Tuning the transverse speed of sound of NaBr (rock salt) by share of Br replaced by Cl

At what share of Br replaced by Cl does NaBr (rock salt) have a transverse speed of sound of 2.211 km/s, within 0.040 km/s? PBEsol runs in VASP 6.6.1 are used to find out. Runs are possible only at 0, 25, 50, 75 and 100 %.

Run one: 25 %, giving 2.055 km/s. Below target. A second run at 75 % is needed to see the direction, and it gives 2.404 km/s. From the last two runs, a linear estimate gives roughly 47 %. 50 % is the nearest setting on offer, and it yields 2.209 km/s. This lies within the tolerance. Done in three runs.

Below, each run from the text above appears in sequence.

| share replaced (%) | transverse speed of sound (km/s) |
|---|---|
| 25 | 2.055 |
| 75 | 2.404 |
| 50 | 2.209 |